Runs with PBEsol in VASP determine at which share of Au replaced by Co the density of Au (fcc) equals 17.0 g/cm³, within 0.5 g/cm³. Only the settings 0, 25, 50, 75 and 100 % are available for runs.

At 75 %, the first calculation yields 12.8 g/cm³. The value lies below the target. A single run gives no direction, so we try 25 % next and obtain 17.3 g/cm³. This value falls within the tolerance, and the search concludes. Interpolated between the runs, exactly 17.0 g/cm³ lies at roughly 28.3 %.